### Finding the biaxial strain in the (0001) plane that gives Mn3Fe3Sn2 (P-6m2) a chosen density

Goal: a density of 7.895 g/cm³ for Mn3Fe3Sn2 (P-6m2), within 0.040 g/cm³, by choosing the biaxial strain in the (0001) plane. Method: MACE-MPA-0, run in MACE 0.3.16. Only the settings -3, -1.5, 0, +1.5 and +3 % are open to us.

The search starts at 0 %, which gives 8.227 g/cm³. So far the value is too high. We know that stretching a crystal usually lowers its density. The search therefore moves to +1.5 %. The result is 8.038 g/cm³.

The last two runs define a straight line. That line hits the target at roughly +2.6 %. The run at +3 %, the nearest setting, gives 7.871 g/cm³. The target was 7.895 g/cm³. This result lies within the tolerance, so we stop after three runs.